Among 13 crystals that contain phosphorus, one is sought whose formation energy lies within 0.0400 eV/atom of -0.2920 eV/atom. Candidates are calculated one after the other, using PBEsol in Quantum ESPRESSO. Each candidate is listed below with its mean atomic mass, which is already known.

```
candidate           mean atomic mass (u)
B8PN7 (Pm)                            13
InCdPS (R3m)                          73
Y4P2O3 (P-6m2)                        52
Ga3In2P5 (C2)                         59
Al4SbAs2P (P-42m)                     51
AlIn3Bi2P2 (R3m)                     106
Ga3As2P (Pmn2_1)                      65
In2SbP (P3m1)                         96
In3SbAsP (P3m1)                       95
B6AsP2N3 (P31m)                       20
Al2Ga2InP5 (I-4m2)                    46
In3Sb2P (I-4m2)                      103
Ga3InAs2P2 (Pm)                       67
```

Earlier data on crystals that contain phosphorus link the mean atomic mass to the formation energy. A higher mean atomic mass there mostly means a higher formation energy. This directs the search.

The first candidate is In2SbP. Its formation energy comes out at -0.0735 eV/atom.

This is too high. A crystal with a lower mean atomic mass is next: In3SbAsP, with 95 u. It gives -0.1226 eV/atom.

The result is above the target. The next candidate should have a lower mean atomic mass. Ga3InAs2P2, at 67 u, gives -0.2838 eV/atom.

That is close enough to -0.2920 eV/atom. This crystal is the one looked for.